Which biaxial strain in the (100) plane sets the in-plane stress of AlBN2 (P-4m2) to a given value

For AlBN2 (P-4m2), I searched for the biaxial strain in the (100) plane that gives an in-plane stress of 13.1 GPa within 1.0 GPa, using r2SCAN in GPAW. Only -2, -1, +1 and +2 % can be run, and nothing in between.

Starting at −1 % gives −7.1 GPa. The last value is too low, and more stretching needs more tensile stress. The next setting is therefore +2 %, with a result of 12.9 GPa. The target was 13.1 GPa, and this result is within the tolerance, which ends the search.